We search for the biaxial strain in the (001) plane that brings the band gap of SrS (rock salt) to 2.40 eV within 0.01 eV, using PBE in Elk. The structures come from a prior relaxation with PBEsol. Runs are available at -1.5, -0.75, 0, +0.75 and +1.5 % and at no other setting.

A first calculation at 0 % gives 2.43 eV. The result is too high. One point does not fix the direction, so we test +1.5 %, which yields 2.45 eV. A straight line through the two latest points meets the target near −2.25 %. At −1.5 %, the closest available setting, we obtain 2.35 eV. The target lies between the results at −1.5 % and 0 %, so we run at −0.75 %, between them. It gives 2.39 eV. With this the search reaches 2.40 eV within the tolerance and stops.